Using r2SCAN in the unnamed code, we calculate the density of states near the Fermi level of 12 films that contain titanium in sequence until one reaches 1.033 states/eV per atom within 0.030 states/eV per atom.

Previous calculations provide the following values of mean nearest-neighbour distance for the candidates:

```
candidate,crystal structure,film,mean nearest-neighbour distance (Å)
TiNb2Mo3(101),P4/mmm,12.0 Å,2.67
TiNbCN(11-20),R3m,7.7 Å,2.06
TiNbO4(100),Cmmm,6.6 Å,1.90
Ti8Co2O5(10-11),–,"11 Å, Co at the surface",2.05
TiSi(100),Pnma,9.8 Å,2.45
TiFe(110),–,"8 Å, Fe at the surface",2.47
TiAlCu2(110),Heusler,8.4 Å,2.55
Ti3MoSi2C6(100),C2,9.7 Å,1.90
Ti5Al2Sb8(101),–,"11 Å, Al at the surface",2.77
Ti4Al3(0001),P6_3/m,6.7 Å,2.74
LiTiO2(11-20),R-3m,8.6 Å,1.95
TiTaNb2Ru4(010),–,"12 Å, Ti at the surface",2.62
```

Earlier results for films that contain titanium show that a larger mean nearest-neighbour distance mostly goes with a higher density of states near the Fermi level, which guides the choice of candidates.

The search begins with TiSi(100). Its calculated density of states near the Fermi level is 0.494 states/eV per atom.

To raise the result, the search moves to a larger mean nearest-neighbour distance with Ti4Al3(0001) (2.74 Å), which gives 1.093 states/eV per atom.

A linear estimate from the last two results places the target near a mean nearest-neighbour distance of 2.71 Å. The closest remaining candidate, TiNb2Mo3(101) at 2.67 Å, yields 1.037 states/eV per atom.

With the target of 1.033 states/eV per atom met, this crystal is the one sought, found after three runs.